# Finding a crystal with a chosen elastic constant C13 among crystals that contain lanthanum

The task is to find a crystal among 11 crystals that contain lanthanum whose elastic constant C13 is 55.9 GPa. A deviation of 3.0 GPa is allowed. We calculate one candidate after another with MACE-MPA-0 in MACE 0.3.16.

We start from known values. The table shows the mean nearest-neighbour distance of each candidate, taken from earlier calculations.

| candidate | structure | mean nearest-neighbour distance (Å) |
|---|---|---|
| LaYTi2O6 | P-3m1 | 2.0526 |
| La2PO2 | I4/mmm | 2.5574 |
| La2MgHfO6 | R3 | 2.1413 |
| La2ScGaO6 | R-3 | 2.0941 |
| La2ScAlO6 | P4/mmm | 2.0859 |
| La5YO9 | P3m1 | 2.4068 |
| LaGd3S6 | P3m1 | 2.7877 |
| LaLuSc2O6 | R3 | 2.1515 |
| La2TiGaO6 | P4/mmm | 2.1180 |
| LaV2AgO6 | P4/mmm | 2.0960 |
| NaLaSn2O6 | P4/mmm | 2.1961 |

The choice is guided by earlier results for crystals that contain lanthanum. In those, the mean nearest-neighbour distance and the elastic constant C13 mostly move in opposite directions. A larger mean nearest-neighbour distance therefore points to a lower elastic constant C13.

The first calculation is for NaLaSn2O6. It gives 99.5 GPa. This is too high. So we pick a crystal with a larger mean nearest-neighbour distance: La5YO9, with 2.4068 Å. It gives 75.7 GPa. A linear estimate from the last two results points to a mean nearest-neighbour distance near 2.5821 Å. The closest remaining candidate is La2PO2 (2.5574 Å). The result is 63.6 GPa. The last result is too high. We therefore try LaGd3S6, whose mean nearest-neighbour distance of 2.7877 Å is larger. This gives 54.0 GPa. The tolerance is met. We have found the crystal we were looking for.